### Search among crystals that contain scandium for a given band gap

I searched 14 crystals that contain scandium for a band gap of 4.9 eV within 0.2 eV. The band gap of each candidate was computed individually with AM05 in Quantum ESPRESSO. Earlier calculations give the volume per atom for every candidate, as shown below.

| candidate | structure | volume per atom (Å³) |
|---|---|---|
| ScN | P6_3/mmc | 13.159 |
| Sc2GaN3 | P-3m1 | 10.580 |
| Sc3InB | Pm-3m | 19.958 |
| ScInO3 | R-3 | 13.036 |
| LaSc2 | cubic Laves | 29.333 |
| Sc2AlInN4 | Pmmm | 10.870 |
| ScTaO4 | I-4m2 | 13.161 |
| LiScRhSb | F-43m | 16.077 |
| ScZnInO4 | R3m | 12.600 |
| ScS | rock salt | 17.045 |
| Sc3InC | Pm-3m | 18.303 |
| ScAlO3 | R3c | 9.830 |
| Y2ScAlO6 | P-6m2 | 12.595 |
| YScO3 | R32 | 12.944 |

The choice was guided by earlier results for crystals that contain scandium, in which a larger volume per atom mostly came with a smaller band gap.

I began with ScZnInO4, which gave 1.8 eV.

This is too low, so I turned to a crystal with a smaller volume per atom: ScAlO3, whose volume per atom is 9.830 Å³. It gave 4.8 eV.

With this result inside the tolerance, this crystal is the one sought, found after two runs.